# Screening crystals of two elements for a target minimum direct gap

I want to find which of the 10 crystals of two elements reaches a minimum direct gap of 0.853 eV, within 0.100 eV. To answer this I calculate one candidate at a time with PBE+D3 in GPAW. The geometries come from an earlier relaxation with PBEsol.

For each candidate I already have the mean atomic mass:

```
candidate     structure  mean atomic mass (u)
Be2C       antifluorite                    10
MgSe        zinc blende                    52
AlP            wurtzite                    29
ZnSe2              Pa-3                    74
BeS2               Cccm                    24
BeTe        zinc blende                    68
ZnS            wurtzite                    49
SiO2           P4_12_12                    20
SnS2               I4/m                    61
NaBr          rock salt                    51
```

Earlier results for crystals of two elements show that those with a higher mean atomic mass mostly have a smaller minimum direct gap. This relation guides the choice among the candidates.

1. For NaBr, the first candidate, I get 4.224 eV.
2. The value lies above the target, which points to a higher mean atomic mass. The next candidate is BeTe, with 68 u, and it yields 3.812 eV.
3. Above the target, so next comes ZnSe2, whose mean atomic mass is higher at 74 u. It gives 0.894 eV.

That matches the target of 0.853 eV, and the search ends after three runs.